We seek the biaxial strain in the (100) plane at which PbS2 (I4/mcm) has an in-plane stress of -0.25 GPa, within 0.05 GPa. The answer comes from PBE calculations in CP2K. Only the settings -1, -0.5, +0.5 and +1 % are available for runs.

At -1 %, the first run yields -0.58 GPa. The value so far is too low. It is known that more stretching needs more tensile stress. The next run therefore used +0.5 % and gave 0.27 GPa. A straight line through the last two runs reaches the target at about -0.42 %. The nearest available setting is -0.5 %. It gives -0.28 GPa. This meets the target of -0.25 GPa within the tolerance. The search ends after three runs.

The table below lists all runs in the order they were made.

| strain (%) | in-plane stress (GPa) |
|---|---|
| -1 | -0.58 |
| 0.5 | 0.27 |
| -0.5 | -0.28 |